Calculations with PET-MAD-S 1.6 in UPET are used to find, among 9 crystals that contain barium, one whose mean nearest-neighbour distance is 3.141 Å within 0.030 Å. Candidates are taken one at a time.

Each candidate is listed below together with its mean atomic mass, which is already known.

| candidate | structure | mean atomic mass (u) |
|---|---|---|
| Ba2CaMoO6 | Fm-3m | 50.67 |
| Ba2HfTiO6 | P4/mmm | 59.70 |
| BaSb2 | P2_1/m | 126.95 |
| Ba2PtGe3 | P6/mmm | 114.61 |
| Ba2AuN | R3m | 121.41 |
| BaCaTi2O6 | P4/mmm | 36.91 |
| Ba2CaWO6 | Fm-3m | 59.46 |
| BaHI | P4/nmm | 88.41 |
| Ba2Cu2CS | P-6m2 | 74.30 |

The choice is guided by earlier results for crystals that contain barium: within that group, those with a higher mean atomic mass mostly show a larger mean nearest-neighbour distance.

The first calculation, for Ba2PtGe3, yields 2.754 Å. That falls short, so the next candidate is BaSb2, with a higher mean atomic mass of 126.95 u. The calculation gives 3.127 Å. The crystal sought has therefore been found, after two runs.